For SrF2 (fluorite), the biaxial strain in the (110) plane was sought at which the volume per atom equalled 15.753 Å³ to within 0.030 Å³. The volume per atom was calculated with WC using Quantum ESPRESSO. Runs were possible only at the following settings: -1.5, -0.75, 0, +0.75 and +1.5 %.

At 0 %, the initial calculation yielded 15.943 Å³. The current value was too high, and because stretching a crystal usually gives it more volume, the search turned to the side this implied. At -1.5 % the result was 15.670 Å³. A straight line through the last two results reached the target at about -1.04 %. The nearest available setting was -0.75 %, which gave 15.806 Å³. No available setting met the tolerance. The target, 15.753 Å³, fell between the results at -1.5 % and -0.75 %, and of these -0.75 % came nearest, giving 15.806 Å³. Linear interpolation between them suggested a setting of about -1.04 %.